### Dependence of the refractive index at 589 nm with excitons of HfO2 (Pca2_1) on share of Hf replaced by Zr

The question is at which share of Hf replaced by Zr the refractive index at 589 nm with excitons of HfO2 (Pca2_1) reaches 2.278, within 0.004. Calculations with HSE06+BSE in VASP 6.6.1 answer it. Structural relaxation preceded these calculations and used r2SCAN. Calculations are available only at 0, 25, 50, 75 and 100 %, so the answer must be chosen from these settings.

The search begins at 50 % with a value of 2.299. The value is too high so far, and the direction of change is not yet known, so 0 % is tried next. The result is 2.254.

From a linear estimate based on the last two runs, the target should lie near 27 %. The run at 25 %, the nearest available setting, gives 2.276. The result is within the tolerance, which ends the search after three runs.